Out of 10 crystals of space group Pm that contain sulfur, the goal is one with a mean nearest-neighbour distance of 2.6892 Å, within 0.0400 Å. Candidates are calculated one after another with PBE in VASP 6.6.1. Here are the candidates with their mean atomic mass, which is known beforehand.

| candidate | mean atomic mass (u) |
|---|---|
| BeCd2HgS4 | 70 |
| BaSrPb2S4O16 | 43 |
| ZrSi4Sn3S2O14 | 35 |
| Mg2Zn2TeSeS2 | 56 |
| Cd4Te2SeS | 102 |
| Mg3Zn5S8 | 41 |
| ZnCd3Te2S2 | 90 |
| Ta3SbS10 | 70 |
| Nb2GaCoS2 | 63 |
| Sn2Pb2Te2SeS | 127 |

Earlier results for crystals of space group Pm that contain sulfur show that those with a higher mean atomic mass mostly have a larger mean nearest-neighbour distance. That is a useful guide when choosing the next candidate.

First up is Mg2Zn2TeSeS2, with a mean nearest-neighbour distance of 2.4692 Å. To bring the value up, the next candidate needs a higher mean atomic mass. That is Ta3SbS10, with 70 u, which gives 2.3532 Å. That goes against the rule of thumb: Ta3SbS10 is further from the target, so the mean atomic mass alone doesn't decide it. To bring the value up, the next candidate needs a higher mean atomic mass. That is ZnCd3Te2S2, with 90 u, which gives 2.5794 Å. The linear estimate through the last two runs is a mean atomic mass near 100 u. The best match left is Cd4Te2SeS, with 102 u, giving 2.6764 Å. So this crystal is the one, found after four runs.